Calculations with BLYP in SIESTA 5.4.2 were run on one candidate at a time to find which of 10 crystals of two elements had an elastic constant C11 of 395.3 GPa, within 10.0 GPa. For each candidate, mean nearest-neighbour distance was available from earlier calculations and is shown here.

```
candidate	mean nearest-neighbour distance (Å)
LiMg (CsCl type)	2.9844
YAu (CsCl type)	3.1355
SrF2 (fluorite)	2.5630
TiN (rock salt)	2.1532
Si3N4 (P6_3/m)	1.7631
AlNi (CsCl type)	2.5415
InF3 (ReO3 type)	2.1115
WO3 (P4/nmm)	1.8518
ScF3 (ReO3 type)	2.0405
YF3 (ReO3 type)	2.2015
```

Candidates were picked using a trend seen in earlier results for crystals of two elements, where those with a larger mean nearest-neighbour distance mostly showed a lower elastic constant C11.

1. InF3 was calculated first and gave 219.3 GPa.
2. Being too low, the value called for a crystal with a smaller mean nearest-neighbour distance. WO3, at 1.8518 Å, was chosen and gave 317.7 GPa.
3. Since the last result fell short of the target, Si3N4 was tried next, as its mean nearest-neighbour distance of 1.7631 Å was smaller. It gave 390.9 GPa.

This crystal was within the tolerance of the target, and the search ended after three runs.